Picking a crystal by band gap among films that contain copper

In this exercise, the band gap of 11 films that contain copper is calculated one at a time with r2SCAN+D3(BJ)-ATM in the unnamed plane-wave code until one comes within 0.05 eV of 1.01 eV. Earlier calculations give the mean nearest-neighbour distance of each candidate, listed in the table below.

```json
[
  {"candidate": "AlCuSe2(110)", "crystal structure": "I-42d", "film": "8.0 Å", "mean nearest-neighbour distance (Å)": 2.347},
  {"candidate": "ThCu2Si2(100)", "crystal structure": "I4/mmm", "film": "8.2 Å", "mean nearest-neighbour distance (Å)": 2.487},
  {"candidate": "Sr2ZnCu2S2O2(100)", "crystal structure": "I4/mmm", "film": "4.0 Å", "mean nearest-neighbour distance (Å)": 2.202},
  {"candidate": "CuBSe2(110)", "crystal structure": "I-42d", "film": "5.6 Å", "mean nearest-neighbour distance (Å)": 2.084},
  {"candidate": "AlCu8(110)", "crystal structure": "I4/mmm", "film": "10.8 Å", "mean nearest-neighbour distance (Å)": 2.503},
  {"candidate": "ScIn2Cu3O6(010)", "crystal structure": "C2/m", "film": "9.8 Å", "mean nearest-neighbour distance (Å)": 1.889},
  {"candidate": "AlGaCu2O4(11-20)", "crystal structure": "P-3m1", "film": "7.4 Å", "mean nearest-neighbour distance (Å)": 1.837},
  {"candidate": "Cu2Ag3(101)", "crystal structure": "P4/nmm", "film": "11.2 Å", "mean nearest-neighbour distance (Å)": 2.632},
  {"candidate": "Cu2GeS3(010)", "crystal structure": "Cc", "film": "17.0 Å", "mean nearest-neighbour distance (Å)": 2.229},
  {"candidate": "GaCuO2(10-10)", "crystal structure": "P6_3/mmc", "film": "5.2 Å", "mean nearest-neighbour distance (Å)": 1.856},
  {"candidate": "Al2Cu(010)", "crystal structure": "Cmcm", "film": "17.5 Å", "mean nearest-neighbour distance (Å)": 2.630}
]
```

The choice is guided by earlier results for films that contain copper, where a smaller band gap is mostly found together with a larger mean nearest-neighbour distance.

Starting with AlCu8(110), the result is 0.00 eV. Too low. A smaller mean nearest-neighbour distance is needed, so CuBSe2(110) (2.084 Å) is next, giving 1.01 eV. Here the search ends, since this is the crystal we wanted.